We look for the biaxial strain in the (001) plane at which Al2CdSe4 (I-4) has a minimum direct gap of 3.63 eV. A deviation of up to 0.01 eV is accepted. The calculations use PBE0@PBE in GPAW. All structures had already been relaxed with PBEsol. This is a different method from the one used for the values. The available settings are limited to 0, +0.8, +1.6 and +2.4 %.

The first setting tried is +0.8 %. The calculation gives 3.66 eV. The result is above the target. A single run gives no direction. So a second run follows at +2.4 %, and it gives 3.60 eV. A straight line through the last two runs reaches the target at about +1.60 %. The nearest available setting is +1.6 %. It gives 3.63 eV. The result falls inside the tolerance. The search is complete.